**Targeting a prescribed band gap of ZrSi2GeO8 (C2/m) via the biaxial strain in the (001) plane**

Objective: the biaxial strain in the (001) plane at which ZrSi2GeO8 (C2/m) has a band gap of 2.863 eV, to within 0.006 eV. Method: PBEsol as implemented in Quantum ESPRESSO 7.5. Calculations are available only at the following settings: 0, +0.8, +1.6 and +2.4 %.

The search starts at 0 %, giving 2.985 eV. An extreme setting was tried first. Its result was too high, which leaves only the settings on one side of it. Of these, +1.6 % is run next and gives 2.901 eV. A straight line through the last two runs reaches the target at about +2.32 %. The nearest available setting, +2.4 %, gives 2.860 eV. The target of 2.863 eV is thus reached within tolerance after three runs.